The aim was to find, among 13 crystals of space group R3m, a crystal with a minimum optical phonon frequency of 45 cm⁻¹ within 3 cm⁻¹. Calculations used PET-OMat-S in UPET, one candidate after another. Earlier calculations give the bulk modulus of every candidate. These values are listed below.

```
candidate     bulk modulus (GPa)
Mg2Hg6Te6SeS               34.22
Ni3Sn2PCl                  68.78
TiSn3Te4S4                 31.25
TiCoNi3Si10               137.68
LuFeCoO4                  150.46
InCuSe2                    49.58
AlGa2BN4                  201.26
SrZrPd2Bi2                 57.22
Al6GaSb2As5                58.68
Al7As3P4                   74.89
Y3Sc3AlN7                 174.37
CaMgFe4O8                 141.89
ZrTiNb2N4                 259.91
```

Earlier results for crystals of space group R3m show that those with a higher bulk modulus mostly have a higher minimum optical phonon frequency. We used this to guide the choice.

The first calculation, for Al6GaSb2As5, gives 34 cm⁻¹. The value is too low. The next candidate, Al7As3P4, has a higher bulk modulus of 74.89 GPa and gives 46 cm⁻¹. The result is within the tolerance, so the search ends with this crystal after two runs.